The goal here is to find the pressure at which NaMo6Se8 (R-3) has a lattice parameter c of 11.70 Å, within 0.01 Å. We answer this with PBEsol, using SIESTA 5.4.2. Keep in mind that the settings are fixed in advance. Only 0, 2, 4 and 8 GPa can be used.

At 0 GPa, the first run gives a value of 11.81 Å. At this point the value is too high. It is known that pressure usually shortens the lattice parameters, so the search moves to 4 GPa. The result there is 11.70 Å. That is close enough to 11.70 Å, and no further runs are needed.